At which share of Te replaced by Se does the lattice parameter c of BeCu2GeTe4 (I-4) come to 10.6543 Å, within 0.0500 Å? To answer this, PBEsol calculations are run in the unnamed plane-wave code at several settings. Only the settings 0, 25, 50, 75 and 100 % can be computed.

The first run, at 0 %, gives 11.5865 Å. The first run used the setting at one end of the available range, and its result was too high. Only settings on one side of it remain, so the next run uses 50 %, which gives 11.1238 Å. The last step went the right way but not far enough, so the next run is at 75 %, further on. It gives 10.8931 Å. Since the result moved toward the target but fell short, the next setting is 100 %, further in the same direction. It gives 10.6642 Å. This value matches 10.6543 Å within the tolerance, which ends the search.

Each run mentioned above is summarised in the table that follows, in the order it was made.

| share replaced (%) | c (Å) |
|---|---|
| 0 | 11.5865 |
| 50 | 11.1238 |
| 75 | 10.8931 |
| 100 | 10.6642 |